Searching point defects in crystals that contain silicon for a specified maximum atomic orbital moment

The task is to find which of 10 point defects in crystals that contain silicon has a maximum atomic orbital moment of 0.006 μB, within 0.001 μB. The maximum atomic orbital moment is calculated for one candidate at a time with PBEsol+SOC in VASP. Structural relaxation preceded the calculations and was carried out with HSE06. For each candidate, the maximum atomic spin moment from earlier calculations is given in the following table.

\begin{tabular}{lrrr}
\hline
candidate & crystal structure & defect & max. spin moment of an atom (μB) \\
\hline
SiN2 & Pa-3 & Co-doped, cell of 48 atoms & 0.6 \\
Lu2Si2O7 & P4\_12\_12 & Si vacancy, cell of 43 atoms & 0.7 \\
SiO2 & I-42d & Fe-doped, cell of 24 atoms & 3.0 \\
Y2Si2O7 & C2/m & B-doped, cell of 33 atoms & 0.5 \\
Si3Bi2O9 & P6\_3/m & Ti-doped, cell of 28 atoms & 0.8 \\
SiGe4SnN8 & I-4 & Ge vacancy, cell of 27 atoms & 0.5 \\
CdSiP2 & I-42d & Mn-doped, cell of 40 atoms & 4.1 \\
Ni2SiO4 & spinel & Pt-doped, cell of 28 atoms & 1.6 \\
Si3Sn3N8 & C2 & Sn vacancy (site 2 of 2), cell of 27 atoms & 0.5 \\
Si3N4 & P31c & Mg-doped, cell of 28 atoms & 0.4 \\
\hline
\end{tabular}

For point defects in crystals that contain silicon, earlier results indicate that the maximum atomic orbital moment is mostly larger where the maximum atomic spin moment is larger. This trend is used to select the next candidate.

The first calculation, for B-doped Y2Si2O7, gives 0.003 μB.

This is below the target, so a crystal with a larger maximum atomic spin moment is taken next: Co-doped SiN2, with a maximum atomic spin moment of 0.6 μB. It gives 0.003 μB.

With the value too low, the next choice is the Si vacancy in Lu2Si2O7, whose maximum atomic spin moment of 0.7 μB is larger. The calculation gives 0.007 μB.

This lies within the tolerance, which identifies this crystal as the one sought.